## The band gap of films with (110) faces that contain bromine and a search for a target value

There are 9 films with (110) faces that contain bromine to choose from. The aim is a band gap of 3.69 eV, within 0.10 eV. Candidates are calculated one after the other with PBEsol in GPAW. The table below gives the mean nearest-neighbour distance for each candidate. These values come from earlier calculations.

```json
[
  {"candidate": "In2IBr(110)", "crystal structure": "Amm2", "film": "9.8 Å", "mean nearest-neighbour distance (Å)": 3.0360},
  {"candidate": "RbBr(110)", "crystal structure": "rock salt", "film": "7.3 Å", "mean nearest-neighbour distance (Å)": 3.3685},
  {"candidate": "CuBr(110)", "crystal structure": "zinc blende", "film": "11.9 Å", "mean nearest-neighbour distance (Å)": 2.3800},
  {"candidate": "CsBr(110)", "crystal structure": "CsCl type", "film": "9.0 Å", "mean nearest-neighbour distance (Å)": 3.6434},
  {"candidate": "NaBr(110)", "crystal structure": "rock salt", "film": "12.5 Å", "mean nearest-neighbour distance (Å)": 2.8927},
  {"candidate": "Rb2IBr(110)", "crystal structure": "P4/mmm", "film": "7.1 Å", "mean nearest-neighbour distance (Å)": 3.4402},
  {"candidate": "Cs5Br2Cl3(110)", "crystal structure": "–", "film": "14 Å, Br at the surface", "mean nearest-neighbour distance (Å)": 3.5234},
  {"candidate": "CsBrF(110)", "crystal structure": "I4/mmm", "film": "12.1 Å", "mean nearest-neighbour distance (Å)": 2.5709},
  {"candidate": "Na2Ag5Br7(110)", "crystal structure": "–", "film": "14 Å, Na at the surface", "mean nearest-neighbour distance (Å)": 2.8126}
]
```

Among films with (110) faces that contain bromine, a larger mean nearest-neighbour distance mostly goes with a larger band gap. Earlier results show this. We use it to choose the next candidate.

We start with Rb2IBr(110). The calculation gives 4.12 eV. The value is too high. We therefore choose a crystal with a smaller mean nearest-neighbour distance. That crystal is RbBr(110), with 3.3685 Å. It gives 3.60 eV. This value is close enough to 3.69 eV. The search is complete after two runs.